Search for a target band gap among crystals that contain oxygen

Using PBE+D3(BJ) in VASP 6.6.1, the band gap is calculated for candidates from a set of 12 crystals that contain oxygen, one after another, until one reaches 3.777 eV within 0.200 eV. The following table summarizes the mean nearest-neighbour distance of the candidates, as obtained in earlier calculations.

```
candidate  structure  mean nearest-neighbour distance (Å)
Al2CuSiO6      P-3m1                               1.8125
CrO3            Ama2                               1.6259
MgI2O6            P3                               1.8677
ScAlO3          P3m1                               1.8809
Mg3ZnO4         P3m1                               1.9755
LiHO            Cmcm                               1.2896
AgPO2           P4mm                               1.9435
Al2AsNO8        P222                               1.6139
NaNbSe2O7       Cmcm                               1.8307
HfGa2CdO6      P-3m1                               1.9804
LiBH8O7          P-1                               1.1393
CaLi2SiO4      P-3m1                               1.9286
```

Among crystals that contain oxygen, a larger mean nearest-neighbour distance has mostly gone with a smaller band gap in earlier results, and the search makes use of this.

The calculation for Mg3ZnO4, the first candidate, gives 2.147 eV. The value falls short of the target. The next choice is Al2AsNO8, which has a smaller mean nearest-neighbour distance of 1.6139 Å, and the calculation gives 2.791 eV. This is too low, so the next candidate should have a smaller mean nearest-neighbour distance: LiHO, with 1.2896 Å. It gives 3.831 eV. This crystal meets the target of 3.777 eV within the tolerance, and the search ends after three runs.